Which of 12 films with (100) faces reaches a minimum direct gap of 2.9 eV? A deviation of up to 0.1 eV is accepted. The candidates are calculated one after the other, using PBEsol in VASP. For each candidate, the mean nearest-neighbour distance was calculated earlier. The table below collects these values.

```
candidate        crystal structure                    film  mean nearest-neighbour distance (Å)
NaNO2(100)                    Imm2                   3.5 Å                               1.5223
Al2InAs3(100)                I-4m2                   8.2 Å                               2.4765
SnSiO4(100)                 Pmn2_1                   8.9 Å                               1.8128
AlGa2SbAs2(100)              I-4m2                   4.1 Å                               2.4399
ZnO(100)                  P4_2/mnm                   8.3 Å                               1.8917
AlGa2As2N(100)               I-4m2                   3.7 Å                               2.1440
LiBiTeSe(100)               Pmn2_1                   6.7 Å                               2.7759
Mg2SeS(100)                   Pmmn                   5.6 Å                               2.5565
In5Sb2As3(100)               I-4m2                   8.9 Å                               2.6814
Ga3AsP2(100)                Cmc2_1                  17.5 Å                               2.3511
Ga2AsN(100)                 Pmn2_1                   3.6 Å                               1.9913
Mg2Si2SO5(100)                   –  12 Å, S at the surface                               1.7530
```

Earlier results cover films with (100) faces. Within this group, the minimum direct gap is mostly smaller when the mean nearest-neighbour distance is larger. This trend guides the next choice. Run 1: Al2InAs3(100). Result: 1.4 eV. The result falls short. The search moves to a smaller mean nearest-neighbour distance. The candidate is Mg2Si2SO5(100), at 1.7530 Å. The result is 2.4 eV. Too low. The next pick is NaNO2(100), whose mean nearest-neighbour distance is smaller, at 1.5223 Å. It gives 2.9 eV. This is the crystal looked for. The search concludes.